To determine the biaxial strain in the (001) plane at which K3ZnH5 (I4/mcm) attains a density of 1.97 g/cm³, within 0.01 g/cm³, a series of PET-MAD-S 1.6 calculations was carried out in UPET 0.3.1. Calculations are available only at -1.5, -0.75, 0, +0.75 and +1.5 %, so the search is confined to these settings.

The search begins at -0.75 %, where the value is 2.05 g/cm³. Because stretching a crystal usually lowers its density, a result that is too high points to the side of the range where 0 % lies, and the run at that setting gave 2.02 g/cm³. The straight line connecting the two latest results crosses the target at about +1.25 %, and the nearest available choice, +1.5 %, gives 1.98 g/cm³. This lies within the tolerance, and the search ended there.